Target: a band gap of 4.87 eV for ZnCdCl4 (C2/m), within 0.01 eV. The setting varied is biaxial strain in the (100) plane, and each run uses HSE06@PBE in GPAW. Each structure had first been relaxed with PBE+D3(BJ). The available settings are limited to -1.2, 0, +1.2 and +2.4 %.

Starting at 0 % gives 4.96 eV.
This lies above the target, and one point gives no direction. A second run at +2.4 % returns 4.74 eV.
A straight line through the last two runs reaches the target at about +1.0 %. The nearest available setting is +1.2 %, which gives 4.87 eV.
That is close enough to 4.87 eV, and the search finishes here.

Each run mentioned above appears in the following table, earliest first.

| strain (%) | band gap (eV) |
|---|---|
| 0 | 4.96 |
| 2.4 | 4.74 |
| 1.2 | 4.87 |